Target: an effective electron mass of 0.77 mₑ within 0.03 mₑ, among 8 crystals of space group P6_3/m. Each candidate is calculated in turn with r2SCAN in VASP. The minimum direct gap of each candidate is known from earlier calculations:

```json
[
  {"candidate": "Sn3N4", "minimum direct gap (eV)": 0.54},
  {"candidate": "Si3N4", "minimum direct gap (eV)": 5.20},
  {"candidate": "Si3As3N", "minimum direct gap (eV)": 1.51},
  {"candidate": "YCl3", "minimum direct gap (eV)": 4.50},
  {"candidate": "Ge3N4", "minimum direct gap (eV)": 2.61},
  {"candidate": "BiCl3", "minimum direct gap (eV)": 3.64},
  {"candidate": "BiBr3", "minimum direct gap (eV)": 3.28},
  {"candidate": "SiSb2O7", "minimum direct gap (eV)": 2.58}
]
```

Earlier results for crystals of space group P6_3/m show that a larger minimum direct gap mostly goes with a larger effective electron mass. This guides the choice among the candidates.

1. The search starts with Ge3N4, whose effective electron mass comes out as 0.25 mₑ.
2. Too low, hence a larger minimum direct gap. YCl3, at 4.50 eV, gives 1.26 mₑ.
3. The last two results, joined by a straight line, reach the target at a minimum direct gap of about 3.58 eV. Of the remaining crystals, BiCl3 with 3.64 eV is closest. It gives 0.78 mₑ.

With the result inside the tolerance of the target, this crystal is the one sought. The search took three runs.